Among 13 crystals of two elements, the aim is to find a crystal with a minimum direct gap of 1.51 eV, within 0.10 eV. Each candidate is calculated in turn, using LDA+SOC in VASP.

The following table lists the known mean atomic mass of each candidate.

```
candidate,mean atomic mass (u)
GaP (zinc blende),50.3
PbSe (rock salt),143.1
SnTe (R3m),123.2
CaSe (rock salt),59.5
BP (zinc blende),20.9
AlP (zinc blende),29.0
HfS2 (CdI2 type),80.9
Li2Te (antifluorite),47.2
BaSe (rock salt),108.2
SiC (P6_3mc),20.0
Li2Se (antifluorite),31.0
MgTe (NiAs type),76.0
SiS2 (P4_2/nmc),30.7
```

Since, among crystals of two elements, the minimum direct gap has mostly been smaller where the mean atomic mass is higher, the workflow takes this into account when choosing the next candidate.

The search starts with PbSe, and the calculation gives 0.33 eV. With the last result too low, HfS2 is chosen next for its lower mean atomic mass of 80.9 u. Its calculation gives 1.49 eV. With this value the crystal meets the requirement, and no further candidates need to be calculated.